Using PET-MAD-S 1.6 in UPET 0.3.1, I look for the biaxial strain in the (001) plane at which the strain normal to the plane of HfTi3O8 (P2/m) equals 1.68 %, within 0.30 %. Runs are available at -2.4, -1.2, +1.2 and +2.4 % and at no other setting.

I begin with +2.4 %, which yields -2.83 %.

With the value too low, I look at what we know: a crystal that is stretched in a plane usually gets thinner across it. This points me to +1.2 %, and that run gives -1.42 %.

Drawing a straight line through the last two results, I expect the target near -1.4 %. I run the closest available setting, -1.2 %, and get 1.49 %.

That is close enough to 1.68 %, and the search ends.